We now ask which of 13 crystals of three elements has a band gap of 1.7 eV, within 0.1 eV. The band gap is calculated with HSE06 in VASP 6.6.1, one candidate at a time. The crystal structures were not relaxed with the same method. That step had already been done with r2SCAN+D3(BJ).

The table below lists the mean atomic mass of each candidate, which is already known.

| candidate | structure | mean atomic mass (u) |
|---|---|---|
| BiSbSe3 | C2/m | 113.5 |
| Sn2SeS3 | P-3m1 | 68.8 |
| MgGeO3 | P4mm | 29.0 |
| BiSCl | Pnma | 92.2 |
| In3SbTe6 | Pm | 123.2 |
| Al4Se3S | P3m1 | 47.1 |
| Al3B5N8 | P-6m2 | 15.4 |
| Sn4Te3Se5 | P3m1 | 104.4 |
| AlB3N4 | P-6m2 | 14.4 |
| Hf2SnS6 | C2/m | 74.2 |
| PtSnS4 | P3m1 | 73.7 |
| Sb4Se3S3 | P2_1/m | 82.0 |
| Pt3SnS8 | C2/m | 80.0 |

Earlier results for crystals of three elements show that those with a higher mean atomic mass mostly have a smaller band gap. We use this to guide the choice of candidates. The calculation for Al4Se3S comes first and gives 1.9 eV. This is too high, so we turn to a crystal with a higher mean atomic mass: Sn2SeS3, whose mean atomic mass is 68.8 u. It gives 2.0 eV. With Sn2SeS3, the value moved away from the target rather than towards it. The mean atomic mass alone does not settle the question, so the search continues. Since the value is too high, the next candidate should have a higher mean atomic mass. We take Pt3SnS8, with 80.0 u, which gives 1.7 eV. With this, the target of 1.7 eV is met, and the search among the crystals ends.